Setting the film height of ZrSn3S8 (single layer) through the biaxial strain in its plane

For ZrSn3S8 (single layer), the biaxial strain in its plane is sought at which the film height equals 2.963 Å within a tolerance of 0.010 Å. The calculations use PBEsol in Quantum ESPRESSO 7.5. At settings other than -2.4, -1.2, 0, +1.2 and +2.4 %, no runs could be done.

A first run is made at 0 %. It gives 3.017 Å.

Being too high, the result calls for a change of setting whose direction is not yet known. The run at -2.4 % gives 3.121 Å.

Drawing a straight line through the two most recent results gives an estimate of about +1.2 %. At the nearest available setting, +1.2 %, the value is 2.967 Å.

Since this value satisfies the tolerance, the search terminates after three runs.